### Finding the share of Ge replaced by Sn that gives Si2Ge (I-4m2) the wanted band gap

At what share of Ge replaced by Sn does Si2Ge (I-4m2) reach a band gap of 0.938 eV, within 0.010 eV? To find out, I run calculations with HSE06@PBE in GPAW. All structures had first been relaxed using r2SCAN. Runs are possible only at the following settings: 0, 25, 50, 75 and 100 %.

At 100 % the result is 0.772 eV.

The value from the first run, taken at an end of the range, was too low. The settings left to try all lie on the same side of it. Of these, 50 % is next, with a result of 0.939 eV.

That is close enough to the target of 0.938 eV, and the search stops after two runs.